At which biaxial strain in the (100) plane does the volume per atom of Ni2WMo (Pmm2) reach 13.36 Å³, to within 0.02 Å³? Calculations with PET-OMat-S in UPET are used to find out. The choice of settings is limited to -0.8, 0, +0.8 and +1.6 %, and no further values can be calculated.

We begin at 0 %, which gives 13.22 Å³.

The current value is too low. It is known that stretching a crystal usually gives it more volume, so the appropriate next step is +0.8 %, for which the value is 13.35 Å³.

The result falls within the tolerance, so no further runs are needed. In all, two runs were made.